### A search over crystals that contain lanthanum for a chosen effective hole mass

The task is to find, among 12 crystals that contain lanthanum, a crystal whose effective hole mass is 0.537 mₑ to within 0.070 mₑ. Each candidate is calculated in turn with r2SCAN, using VASP 6.6.1.

For every candidate the minimum direct gap is known from earlier calculations, and the table below summarises these values.

| candidate | structure | minimum direct gap (eV) |
|---|---|---|
| LaYAl2O6 | R3 | 4.775 |
| La2LuAlO6 | P-6m2 | 4.020 |
| LaAl2BiO6 | Imm2 | 3.964 |
| La2YAlO6 | C2/m | 4.718 |
| La2BeSb2S | P-6m2 | 0.759 |
| LaZnPO | P4/nmm | 0.925 |
| LaYSc2O6 | Cm | 3.918 |
| La2Se2S | P-3m1 | 2.165 |
| La2Sc2Ga2InN7 | Imm2 | 0.879 |
| La2YAlO6 | R-3 | 4.845 |
| LaTaSn2O6 | Fm-3m | 1.597 |
| NaLaZrHfO6 | I-4 | 4.423 |

We can guide the search with a trend seen in earlier results for crystals that contain lanthanum: where the minimum direct gap is larger, the effective hole mass is mostly larger as well. We start with LaZnPO, whose effective hole mass comes out as 0.439 mₑ. That falls short of the target, so we move to LaTaSn2O6, which has a larger minimum direct gap of 1.597 eV. The calculation gives 0.472 mₑ. The search among the crystals is complete, since this one meets the target of 0.537 mₑ.